Which of 9 films that contain beryllium has an electron affinity of 3.26 eV, within 0.06 eV? We calculate the electron affinity for one candidate at a time, with PBE in SIESTA 5.4.2.

The band gap of every candidate is already known from earlier calculations. Here they are.

| candidate | crystal structure | film | band gap (eV) |
|---|---|---|---|
| BeSiN2(110) | I-42d | 5.8 Å | 2.9 |
| LiBeAs(100) | P4/nmm | 11.3 Å | 1.2 |
| BeO(10-10) | wurtzite | 11.7 Å | 6.1 |
| NaBeAs(11-20) | P6_3/mmc | 7.6 Å | 1.6 |
| ZnBeO2(110) | I-42d | 4.6 Å | 2.8 |
| Be3CdTe2S2(11-20) | R3m | 9.8 Å | 1.8 |
| BeGeAs2(11-20) | R3m | 3.9 Å | 1.1 |
| MgBe3O4(11-20) | P3m1 | 7.2 Å | 4.2 |
| BeSe(11-20) | wurtzite | 7.3 Å | 3.3 |

The choice follows a trend seen in earlier results for films that contain beryllium. In these crystals, the electron affinity mostly falls as the band gap rises. A larger band gap usually means a smaller electron affinity.

We start with Be3CdTe2S2(11-20). The result is 3.51 eV. The result is above the target. We turn to a crystal with a larger band gap: ZnBeO2(110), at 2.8 eV. Its result is 3.25 eV. The result is within the tolerance of the target value. This crystal is the answer.